Calculations with PBEsol in the unnamed plane-wave code, carried out for one candidate at a time, are used to find which of 9 crystals that contain niobium has a density of 6.01 g/cm³ within 0.20 g/cm³.

Already known for all candidates is the mean atomic mass, shown in the table below.

| candidate | mean atomic mass (u) |
|---|---|
| Ti3Nb3SiGe2 (P-62m) | 66 |
| NbAl (P4/mmm) | 60 |
| TaNb4C2N3 (P-6m2) | 62 |
| HfNbN (P3m1) | 95 |
| NbV3O8 (Cmmm) | 31 |
| TaNbO5 (C2/m) | 51 |
| TiNbPb2O6 (P4/mmm) | 65 |
| Nb2Mn2O7 (C2/m) | 37 |
| NbInO4 (I-4m2) | 45 |

The choice of candidates rests on a trend seen in earlier results for crystals that contain niobium, where a higher mean atomic mass mostly comes with a higher density. TaNb4C2N3 is taken first and gives 9.43 g/cm³. As the result exceeds the target, the next candidate has a lower mean atomic mass. This is NbV3O8, at 31 u, which gives 5.09 g/cm³. The last two results, taken on a straight line, point to a mean atomic mass of about 38 u. The closest remaining crystal, Nb2Mn2O7 with 37 u, gives 4.46 g/cm³. Contrary to the guide, the result for Nb2Mn2O7 lies further from the target. The mean atomic mass alone does not decide the outcome, so the search proceeds. A result below the target calls for a crystal with a higher mean atomic mass. The next candidate, TaNbO5 (51 u), gives 6.10 g/cm³. The result matches the target of 6.01 g/cm³ within the tolerance, so this is the crystal that was looked for.